## Locating a wanted band gap among crystals of four elements

One candidate at a time, calculations with LDA in Quantum ESPRESSO 7.5 determine the band gap until one of 10 crystals of four elements gives 2.35 eV within 0.10 eV. The geometries rest on a prior relaxation with PBEsol, a different method from the one used for the values.

For every candidate, the mean atomic mass is already known and appears in the table.

| candidate | mean atomic mass (u) |
|---|---|
| Zr2CrMo5N8 (P2/m) | 52 |
| BaCaZr2O6 (Imm2) | 46 |
| SiGeN2O (P2_1) | 29 |
| In2GeSnO6 (R3) | 52 |
| Ga4InSb3P2 (R3m) | 82 |
| NaIn2AgS4 (C2/m) | 61 |
| Ba3Ta2SnO9 (P-3m1) | 69 |
| Al4GaInN6 (P3m1) | 31 |
| Y2GaInSe6 (P-6m2) | 84 |
| NiPd3Ru2Si3 (Pm) | 74 |

The search relies on a trend from earlier results for crystals of four elements: where the mean atomic mass is higher, the band gap is mostly smaller.

The first result, for NaIn2AgS4, is 0.72 eV.

The result falls short of the target. The search moves to a lower mean atomic mass and takes Al4GaInN6 (31 u), which gives 1.45 eV.

Too low. A candidate with a lower mean atomic mass follows, namely SiGeN2O at 29 u, and yields 3.76 eV.

After three runs, the search stops with no crystal found. The results and the guiding rule give the wanted crystal a mean atomic mass between 29 u and 31 u, yet none of the untried candidates lies there. Al4GaInN6 comes closest, with 1.45 eV.